Using PBEsol+D3 in GPAW, we look for a crystal with a band gap of 0.722 eV, within 0.040 eV, among 9 crystals that contain caesium. The candidates are calculated one by one. For the geometry, we used structures that had already been relaxed with PBEsol. Each candidate comes with a known mean atomic mass, shown in this table.

| candidate | structure | mean atomic mass (u) |
|---|---|---|
| CsKAgBiI5Br | Imm2 | 120.33 |
| Cs2Pb2Br3Cl3 | P-4m2 | 102.63 |
| Cs2Pb2Br3Cl3 | P4mm | 102.63 |
| Cs2Pb2Br3Cl3 | Pmmm | 102.63 |
| CsKAgBiBr6 | F-43m | 96.83 |
| CsPbBrCl2 | P4/mmm | 98.18 |
| CsKAgBiI2Br4 | I-4m2 | 106.23 |
| Cs2InAgF6 | Fm-3m | 60.25 |
| Cs2PbO3 | Cmc2_1 | 86.84 |

Earlier results tell us something useful here: among crystals that contain caesium, the band gap is mostly smaller when the mean atomic mass is higher. The choice of candidates follows this trend.

Starting with Cs2PbO3, we get a band gap of 1.616 eV. Too high. Next is CsKAgBiI2Br4, whose mean atomic mass is higher, at 106.23 u. Its result is 0.826 eV. Since we are above the target, we move to a higher mean atomic mass and try CsKAgBiI5Br, with a mean atomic mass of 120.33 u. This gives 0.663 eV. The search ends here without a hit. The rule that guided it, combined with what we computed, points to a mean atomic mass somewhere from 106.23 u to 120.33 u. There is no untried candidate in that interval, so we stop. For the record, the closest result was the one for CsKAgBiI5Br, at 0.663 eV.